We want the mean nearest-neighbour distance of InCuSn2O6 (R3) at 2.0404 Å, within 0.0007 Å, and need the strain along [11-20] under uniaxial stress that gets us there. Method: PBEsol, program: VASP. The available settings are limited to -2, -1, 0, +1 and +2 %, and the answer must be sought among these.

First run at 0 %: 2.0379 Å. With the value too low and knowing that stretching a crystal usually moves its atoms apart, we step over to +1 %. That run gives 2.0400 Å. That is within the tolerance, so the search stops here after two runs.